Tuning the minimum direct gap of HgO (P3_221) by biaxial strain in the (0001) plane

To establish the biaxial strain in the (0001) plane at which the minimum direct gap of HgO (P3_221) equaled 1.35 eV to within 0.01 eV, a series of PBEsol+D3(BJ) calculations was run in GPAW. Prior to these calculations, the structures were relaxed with PBE+D3(BJ). Only the settings -1.5, -0.75, 0, +0.75 and +1.5 % were available for the calculations.

At −1.5 %, the initial run resulted in 1.25 eV.

With the first result too low at an end of the available range, all remaining candidates lay on a single side. −0.75 % was tried next and gave 1.27 eV.

A straight line through the last two runs reached the target at about +2.25 %. The nearest available setting, +1.5 %, gave 1.35 eV.

With this value within the tolerance, the search ended.